The band gap of SiC (P6_3mc) as a function of strain along [1-100] under uniaxial stress

The aim is to find the strain along [1-100] under uniaxial stress that brings the band gap of SiC (P6_3mc) to 3.11 eV, within 0.01 eV. Each run is an HSE06 calculation in VASP 6.6.1. Before these calculations, all structures were relaxed with PBEsol. For reference, the available settings are 0, +0.8, +1.6 and +2.4 %, and no others.

Starting at 0 %, the calculation gives 3.19 eV. A value above the target at the outermost setting leaves settings on one side only. The next, +1.6 %, yields 3.11 eV. The value is now close enough to 3.11 eV, and the search ends after two runs.